At what strain along [110] under uniaxial stress is the minimum direct gap of SiC (zinc blende) equal to 5.547 eV, within 0.010 eV? We settle this with G0W0@PBE calculations in VASP 6.6.1. Before these calculations, the crystal structures were relaxed with a different method, PBEsol. In this set of calculations, runs are possible at -2.4, -1.6, -0.8 and 0 % and nowhere in between.

We start at -1.6 % and get 5.465 eV. That is too low, and one run cannot tell us which way to go, so we try -2.4 % next. It gives 5.371 eV.

From a linear estimate, the target should lie near -0.90 %. The closest setting available is -0.8 %, giving 5.549 eV. That is within the tolerance, so the search ends here after three runs.